# Screening crystals of space group P31m for a target transverse speed of sound

Among 13 crystals of space group P31m, one with a transverse speed of sound of 4.84 km/s (tolerance 0.10 km/s) is sought. Candidates are calculated one after the other with PBEsol in the unnamed code.

For each candidate, the mean nearest-neighbour distance is already known from previous calculations. The values are:

| candidate | mean nearest-neighbour distance (Å) |
|---|---|
| Sc3Al3In5BN12 | 1.9246 |
| In6AsN5 | 2.1927 |
| Cd6Se5S | 2.5869 |
| Al5InP6 | 2.3780 |
| Ga6AsN5 | 1.9912 |
| Al2GaAg3S6 | 2.4006 |
| Mg2ZnCd3Te6 | 2.7307 |
| Al6AsN5 | 1.9392 |
| Mg2Zn3CdO6 | 1.9800 |
| Cd6SeS5 | 2.5298 |
| B6AsN5 | 1.6235 |
| In6As5N | 2.4321 |
| MgZn2Cd3O6 | 2.0160 |

Since earlier results for crystals of space group P31m show that a larger mean nearest-neighbour distance mostly goes with a lower transverse speed of sound, the mean nearest-neighbour distance serves as a guide in this search. Starting with In6AsN5, we obtain a transverse speed of sound of 2.59 km/s. This is too low, so a crystal with a smaller mean nearest-neighbour distance is next: Sc3Al3In5BN12, whose mean nearest-neighbour distance is 1.9246 Å. It gives 3.46 km/s. The result lies below the target. We therefore move to a smaller mean nearest-neighbour distance and calculate B6AsN5 (1.6235 Å), which yields 8.25 km/s. The search was stopped after three runs. Its rule, together with the values obtained, points to a mean nearest-neighbour distance somewhere between 1.6235 Å and 1.9246 Å, and no untried candidate lies there. The closest result was the one for Sc3Al3In5BN12, which gave 3.46 km/s.